The search covers 11 crystals of space group C2/m, looking for a bulk modulus of 53 GPa within 9 GPa, and each candidate is calculated individually with PET-MAD-S 1.6 in UPET 0.3.1. The table below lists the volume per atom for each candidate, taken from earlier calculations.

```
candidate	volume per atom (Å³)
Ti2WSnS8	20.494
Hf4CdPd	20.369
TaMoC2	10.781
WMo2N3	9.980
Hg8Te4Se3S	25.799
WSi2GeO8	9.114
NbW2Si6	13.696
Zr4Ta3N7	11.501
Sc2AlGa3In2N8	10.468
Pb4TeSeS2	29.440
Cd3Os4Si3	14.987
```

The choice of candidates is guided by earlier results for crystals of space group C2/m, in which a larger volume per atom has mostly gone together with a lower bulk modulus. First up is WMo2N3, with a result of 311 GPa. That is too high, so the next candidate should have a volume per atom that is larger: Pb4TeSeS2, with 29.440 Å³. It gives 49 GPa. This is the crystal we were looking for, so the search stops here.